Finding the strain along [1-100] under uniaxial stress that gives Ta2Nb4C3 (P-3m1) a chosen volume per atom

In this search, the setting that changes is the strain along [1-100] under uniaxial stress, and the goal is a volume per atom of 14.046 Å³ for Ta2Nb4C3 (P-3m1), within 0.009 Å³. All runs use PBE in VASP. Only the following settings can be computed: -1.5, -0.75, 0, +0.75 and +1.5 %.

The first run, at 0 %, gives 14.096 Å³. The value so far is too high. Since stretching a crystal usually gives it more volume, the next setting to try is −1.5 %, on the side this points to. It gives 14.005 Å³. The last two points, joined by a straight line, suggest about −0.82 %. So the next run is at −0.75 %, the nearest setting, with a result of 14.048 Å³. The value now falls within the accepted range around the target, so the search is complete after three runs.

For reference, all the runs mentioned so far are collected here in the order they were made.

| strain (%) | volume per atom (Å³) |
|---|---|
| 0 | 14.096 |
| −1.5 | 14.005 |
| −0.75 | 14.048 |